Crystals that contain lanthanum: picking a crystal with the desired volume per atom

The question is which of these 10 crystals that contain lanthanum has a volume per atom of 23.92 Å³, within 0.50 Å³. The volume per atom is calculated with r2SCAN+SOC in the unnamed plane-wave code, one candidate at a time.

The mean atomic mass is already known for every candidate and is listed below.

| candidate | structure | mean atomic mass (u) |
|---|---|---|
| LaCd | CsCl type | 125.7 |
| LaHO | Fddd | 52.0 |
| LaAlGe | I4_1md | 79.5 |
| LaHfN2 | R-3m | 86.4 |
| LaInPt | P-62m | 149.6 |
| LaAgBiSb | P4/nmm | 144.4 |
| LaCu2 | P6/mmm | 88.7 |
| La3ScO | Pm-3m | 95.5 |
| LaC2 | I4/mmm | 54.3 |
| LaIn2N3 | P-3m1 | 68.4 |

In earlier results for crystals that contain lanthanum, the mean atomic mass and the volume per atom mostly rise together. A higher mean atomic mass therefore points to a larger volume per atom, and that guides the choice.

The search begins with LaC2, which gives 17.13 Å³. That is too low, so the next pick has a higher mean atomic mass: La3ScO, with 95.5 u. It gives 26.95 Å³. Linearly, the last two results point to a mean atomic mass near 82.8 u. The next candidate is LaAlGe, whose mean atomic mass of 79.5 u is nearest, and it gives 23.56 Å³. That is within the tolerance, so this crystal is the one being looked for.